Calculations with non-SCC DFTB+LJ in DFTB+ were used to establish the pressure at which H5C7 (P2_1) attained a minimum direct gap of 3.28 eV, with a tolerance of 0.01 eV. Before the properties were calculated, each structure had been relaxed at the r2SCAN+D3(BJ) level. The grid of settings comprised 0, 1.5, 3 and 6 GPa only.

The initial setting was 0 GPa, giving 3.43 eV. A value that was too high came from the first run, which used an extreme setting. The remaining settings all lay on one side, so 1.5 GPa was taken next, with a result of 3.34 eV. A linear estimate from the last two runs placed the target near 2.5 GPa, so the next run was made at 3 GPa, the closest available setting. It gave 3.27 eV. With this result inside the tolerance, the search ended.